## Search over biaxial strain in the (001) plane for a target density in ZrHf2Ti2N5 (Imm2)

At which biaxial strain in the (001) plane does the density of ZrHf2Ti2N5 (Imm2) come to 9.155 g/cm³, within 0.020 g/cm³? We answer this with vdW-DF-cx runs in SIESTA 5.4.2. The only settings we can calculate are 0, +1, +2 and +3 %.

We begin with 0 %, which yields 9.395 g/cm³. The value so far is too high. Since stretching a crystal usually lowers its density, the next run moves to +1 %, which gives 9.273 g/cm³. A straight line through the last two runs reaches the target at about +2.0 %. The nearest available setting is +2 %, and it gives 9.153 g/cm³. That lies close enough to 9.155 g/cm³, and the search ends after three runs.